## Searching among crystals that contain aluminium for a chosen mean nearest-neighbour distance

This study searches among 10 crystals that contain aluminium for one with a mean nearest-neighbour distance of 2.95 Å, to within 0.04 Å, calculating candidates one by one with PBE in the unnamed plane-wave code.

For all candidates, the mean atomic mass is known in advance, as shown below.

```
candidate,mean atomic mass (u)
TiTaAl4Co6 (Pmm2),57.5
AlGaAsN (R3m),46.4
AlAgO2 (R-3m),41.7
Al2Rh (P4/mmm),52.3
AlGaIn3Sb3N2 (Cm),83.4
AlRh (WC type),64.9
AlIn2Sb3 (P-3m1),103.7
AlIn3 (Cu3Au type),92.9
AlBiO3 (I4/mcm),56.8
LiAlO2 (P4_12_12),16.5
```

In earlier results for crystals that contain aluminium, candidates with a higher mean atomic mass have mostly had a larger mean nearest-neighbour distance. This is used here to narrow the choice. The first candidate is LiAlO2, and its mean nearest-neighbour distance comes out as 1.82 Å. The value is below the target. The next candidate therefore has a higher mean atomic mass: AlGaIn3Sb3N2, at 83.4 u, gives 2.28 Å. The result lies below the target, so the next choice is AlIn2Sb3, with a higher mean atomic mass of 103.7 u. This gives 2.97 Å. The result falls within the tolerance, so this crystal is the one sought, found after three runs.